Using WC in SIESTA 5.4.2, we calculate the maximum zone-centre phonon frequency without LO shift of 14 crystals that contain magnesium one by one until a value of 247.90 cm⁻¹, within 20.00 cm⁻¹, turns up.

The table below lists the mean nearest-neighbour distance for each candidate, taken from earlier calculations.

| candidate | mean nearest-neighbour distance (Å) |
|---|---|
| MgHgO2 (R-3m) | 2.022 |
| MgGa2P2 (R-3m) | 2.485 |
| MgSnN2 (P3m1) | 2.066 |
| MgSiO3 (R32) | 1.849 |
| MgCdS2 (R3m) | 2.485 |
| MgRu (P4/mmm) | 2.710 |
| Mg2CdAg (Heusler) | 2.913 |
| MgAlSi (P4/nmm) | 2.644 |
| MgGeN2 (R3m) | 1.894 |
| MgPd (P4/mmm) | 2.736 |
| Mg2SiO4 (spinel) | 1.792 |
| MgF2 (rutile) | 1.996 |
| MgHfN2 (I4_1/amd) | 2.193 |
| MgS3 (P-42_1m) | 2.220 |

Earlier results for crystals that contain magnesium show that those with a larger mean nearest-neighbour distance mostly have a lower maximum zone-centre phonon frequency without LO shift. We use this to guide the choice.

We start with MgGa2P2. Its maximum zone-centre phonon frequency without LO shift comes out as 318.96 cm⁻¹.

The last value is too high. A larger mean nearest-neighbour distance points to MgAlSi, at 2.644 Å, which gives 358.06 cm⁻¹.

The result for MgAlSi moved away from the target, against the rule of thumb, so the mean nearest-neighbour distance is not all that counts. The search goes on. Since the result is too high, the next candidate has a larger mean nearest-neighbour distance. For Mg2CdAg (2.913 Å), we obtain 246.90 cm⁻¹.

That matches the target within the tolerance. This crystal is the one we were looking for.